Tuning the transverse strain of AlInO3 (P6_3/mmc) by varying the strain along [0001] under uniaxial stress

This search looked for the strain along [0001] under uniaxial stress that gave AlInO3 (P6_3/mmc) a transverse strain of 0.302 %, within 0.030 %. The transverse strain was calculated with PBEsol, using SIESTA. Because runs were possible at -1, -0.5, +0.5 and +1 % only, the search was restricted to this set of settings.

The first run, at +1 %, gave -0.299 %. At this point the value was too low. From physics, a crystal that is stretched in one direction usually shrinks across it. Following this, -0.5 % was run next and gave 0.159 %.

A linear estimate from the last two runs put the target at about -0.97 %. The closest setting available was -1 %, and the run there gave 0.319 %. This result was close enough to the target of 0.302 %, and the search was stopped after three runs.